This record asks which of 10 crystals of three elements has a density of 3.4 g/cm³, to within 0.2 g/cm³. The density is calculated for one candidate at a time with PBEsol in VASP. Known values of mean atomic mass for all candidates:

| candidate | mean atomic mass (u) |
|---|---|
| Al3CoPt4 (P3m1) | 115.02 |
| In3Ag3Sn2 (Pmm2) | 113.19 |
| HfAlCu (half-Heusler) | 89.67 |
| BaLaAg10 (Pmmm) | 112.91 |
| CdSn3Te4 (P4/mmm) | 122.37 |
| LiAuSb (half-Heusler) | 108.56 |
| MnFeMo2 (P4/mmm) | 75.67 |
| YHO2 (Pmn2_1) | 30.48 |
| BaSrCl4 (P4/mmm) | 61.12 |
| Si5Pb3C4 (P3m1) | 67.51 |

Among crystals of three elements, a higher mean atomic mass has mostly gone with a higher density in earlier results. The search used this as a guide.

Starting with In3Ag3Sn2, the calculated density is 8.4 g/cm³.

As the result exceeds the target, the next candidate has a lower mean atomic mass. BaSrCl4 (61.12 u) yields 3.4 g/cm³.

This crystal is therefore the one sought, and the search ends here.